We look for the isotropic strain that brings the volume per atom of TiAl3 (I4/mmm) to 15.65 Å³, within 0.10 Å³, using PBE calculations in the unnamed plane-wave code. Only the settings -1.2, -0.52, 0, +0.59 and +5 % are available for calculation.

Starting at 0 %, we get 15.94 Å³.

The value so far is too high. Since a stretched lattice has more volume per atom, the next run moves to -0.52 %, which gives 15.69 Å³. This one is within the tolerance, and the search finishes.